Which of 11 crystals that contain sodium reaches a band gap of 5.9 eV within 0.1 eV? I address this with HSE06@PBE calculations in GPAW 26.7.0, one candidate after another. The structures used here had been relaxed beforehand with PBE, a different method. The following table lists the mean atomic mass of all candidates, which is known beforehand.

```
candidate   structure  mean atomic mass (u)
Cs3Na2Cl5      P4/mmm                 62.20
NaI         rock salt                 74.95
NaAgO          I4/mmm                 48.95
NaLiTa2O4       P-3m1                 56.98
Ba2NaLiP2       P-62m                 61.09
Na4BrCl3       I4/mmm                 34.78
NaLiAl2O4          Pc                 18.49
NaLiTaNbO6         C2                 39.98
Na2TaNbO6          Cm                 41.58
Na5LiF6         P-3m1                 19.66
NaSrLaWO6       F-43m                 52.94
```

In earlier results for crystals that contain sodium, candidates with a higher mean atomic mass mostly showed a smaller band gap. I choose the next candidate accordingly.

A first calculation for Na5LiF6 yields 8.4 eV.

With the result above the target, I move to Na2TaNbO6, whose mean atomic mass of 41.58 u is higher. The calculation gives 4.0 eV.

A linear estimate from the last two points gives a mean atomic mass of about 32.11 u. I therefore calculate Na4BrCl3, with 34.78 u the closest remaining, and get 5.9 eV.

This crystal matches the target of 5.9 eV within the tolerance, so it is the one I was looking for. The search took three runs.